I ask at which pressure the change in volume per atom of Sr2HfTiO6 (P4/mmm) reaches -9.3 %, within 0.3 %, and answer this with PET-OMat-S calculations in UPET. The settings available to me were 5, 10, 15 and 20 GPa, and I have no results in between.

At 5 GPa, the first calculation yields -2.8 %. My first result, obtained at one limit of the settings, exceeded the target. With only one direction left to explore, I ran 10 GPa next and obtained -5.3 %. The last two runs, joined by a straight line, put the target at roughly 18.0 GPa. At 20 GPa, the nearest available setting, I find -9.3 %. The result agrees with -9.3 % within the tolerance, which concluded the search. In total I made three runs.